We look for the crystal among 13 crystals that contain aluminium whose density is 10.6 g/cm³, within 0.2 g/cm³, and calculate the density of one candidate at a time with SevenNet-0 in SevenNet 0.13.0. The table below lists the mean atomic mass of each candidate, which is already known.

\begin{tabular}{lrr}
\hline
candidate & structure & mean atomic mass (u) \\
\hline
AlGaInAs3 & P3m1 & 72.7 \\
Al2O3 & Pbcn & 20.4 \\
Sc3Al2InN6 & Cm & 32.3 \\
AlCu3 & Pmmn & 54.4 \\
Al2CS & R3m & 24.5 \\
Y2ScAlO6 & P4/mmm & 34.6 \\
Al7Pt3 & Im-3m & 77.4 \\
Ba2LiAlO4 & P4/mmm & 46.6 \\
Al2GaBN4 & Pm & 23.8 \\
AlGaInP3 & Cm & 50.7 \\
AlPtMo6 & P-4m2 & 99.7 \\
AlGaInSb3 & Imm2 & 96.1 \\
AlIn4N5 & I4/mmm & 55.6 \\
\hline
\end{tabular}

For crystals that contain aluminium, earlier results link a higher mean atomic mass to a higher density in most cases, and the search relies on this link.

For the first candidate, Ba2LiAlO4, the calculation gives 5.0 g/cm³. That is too low, so the next candidate has a higher mean atomic mass: AlPtMo6, at 99.7 u. It gives 10.6 g/cm³. This crystal is the one the search looks for, so the search ends.